Target: a volume per atom of 22.435 Å³, within 0.500 Å³, among 11 crystals that contain tin. Candidates are calculated sequentially with r2SCAN in the unnamed plane-wave code. The candidates, with their known values of mean atomic mass, are as follows.

```
candidate    structure  mean atomic mass (u)
HfSn2           P6_222                138.64
Si3SnO8           Pmm2                 27.58
Si3GeSn2Sb8         Pm                 97.74
GeSn             I-4m2                 95.67
VWSn2S8           C2/m                 60.72
Ge3SnO8             C2                 38.72
Mg2SnS3           Immm                 43.92
Si4GeSn3         P-43m                 67.64
SrCaSn2O6        Fm-3m                 46.11
SiGe3Sn2          P3m1                 80.57
ZnSnN2            P3m1                 53.03
```

The choice of candidate is guided by earlier results for crystals that contain tin: in these, the mean atomic mass and volume per atom mostly rise together, so a higher mean atomic mass points to a larger volume per atom.

For the first candidate, Si4GeSn3, the result is 25.690 Å³. The result lies above the target. We therefore move to a lower mean atomic mass and try ZnSnN2 (53.03 u), which gives 13.582 Å³. A linear estimate from the last two results suggests a mean atomic mass of roughly 63.71 u. The nearest remaining candidate is VWSn2S8, at 60.72 u, which yields 22.208 Å³. That matches the target within the tolerance, and the search stops.